Tuning the maximum atomic spin moment of TiMoN2 (P3m1) by biaxial strain in the (0001) plane

The task is to find the biaxial strain in the (0001) plane at which the maximum atomic spin moment of TiMoN2 (P3m1) reaches 0.189 μB, within 0.010 μB. This is determined by calculations with PBE in VASP 6.6.1. Settings other than -3, -2, -1 and 0 % cannot be run.

A first calculation at 0 % yields 0.234 μB. Starting from an end setting gave a result that is too high. The search therefore proceeds in the one direction left open, to −1 %, where the result is 0.189 μB. This meets the target of 0.189 μB within the tolerance, and the search stops here.